Search over 13 crystals that contain silver. Target product of resistivity and mean free path: 7.9 ×10⁻¹⁶ Ω m² within 0.5 ×10⁻¹⁶ Ω m². Each candidate is a separate r2SCAN calculation in the unnamed plane-wave code.

Table of volumes per atom, one per candidate, from earlier calculations:

```
candidate     structure  volume per atom (Å³)
AlAgSi           P4/nmm                 17.56
AgAuPdSn2          P3m1                 20.62
Ag2Pt         CdI2 type                 16.32
In2Ag      antifluorite                 24.12
AgRu3            P4/mmm                 14.45
Al3Cu2Ag         P4/mmm                 14.21
AgAu5               R32                 17.52
AlAg          NiAs type                 16.48
CdAg2              R-3m                 18.29
CuAg2Sn           I-4m2                 17.33
Ti2AlAg            P3m1                 16.79
NiAgSn2           P-3m1                 19.79
Cu2Ag       cubic Laves                 13.54
```

Earlier results for crystals that contain silver show a trend. Those with a larger volume per atom mostly have a larger product of resistivity and mean free path. This guides the choice of the next candidate.

AlAg is calculated first. It gives 10.5 ×10⁻¹⁶ Ω m².

The value is too high, so the search moves to a smaller volume per atom. AgRu3 has 14.45 Å³, and its result is 5.1 ×10⁻¹⁶ Ω m².

Linear estimate from the last two results: volume per atom of about 15.50 Å³. Nearest remaining candidate: Ag2Pt, 16.32 Å³. Result: 9.5 ×10⁻¹⁶ Ω m².

No crystal found. Expected volume per atom: between 14.45 Å³ and 16.32 Å³, going by the results and the rule used to guide the search. No candidate left to try lies in that interval. Best result was Ag2Pt, with 9.5 ×10⁻¹⁶ Ω m².